Finding a crystal with a given surface energy among films with (0001) faces that contain tin

Let us find, among 9 films with (0001) faces that contain tin, one whose surface energy is 0.564 J/m² within 0.020 J/m². We calculate the candidates one by one with PBEsol in VASP. For each candidate, the mean nearest-neighbour distance is known from earlier calculations and is shown in the table.

| candidate | crystal structure | film | mean nearest-neighbour distance (Å) |
|---|---|---|---|
| MgSnO3(0001) | R-3 | 14.1 Å | 2.0111 |
| SnO2(0001) | P3_221 | 8.3 Å | 1.9567 |
| HgSn3(0001) | P6_3/mmc | 5.5 Å | 3.2124 |
| Mg3Sn(0001) | P6_3/mmc | 12.9 Å | 3.0954 |
| BaSn3(0001) | P6_3/mmc | 10.8 Å | 3.1419 |
| RbSn3(0001) | P6_3/mmc | 8.1 Å | 3.1225 |
| Cu3Sn(0001) | P6_3/mmc | 6.4 Å | 2.6168 |
| Pt2Sn3(0001) | P6_3/mmc | 6.5 Å | 2.6962 |
| CdSnO3(0001) | R-3 | 20.0 Å | 2.0913 |

Earlier results for films with (0001) faces that contain tin show that those with a larger mean nearest-neighbour distance mostly have a lower surface energy. We use this to guide the choice. Starting with BaSn3(0001), we get 0.415 J/m². Since the result is too low, Pt2Sn3(0001) comes next. Its mean nearest-neighbour distance of 2.6962 Å is smaller. The calculation gives 0.879 J/m². Using a linear estimate through the last two points, we aim for a mean nearest-neighbour distance of about 2.9988 Å. That leads us to Mg3Sn(0001), with 3.0954 Å, and the result is 0.565 J/m². That matches the target of 0.564 J/m², so the search ends with this crystal.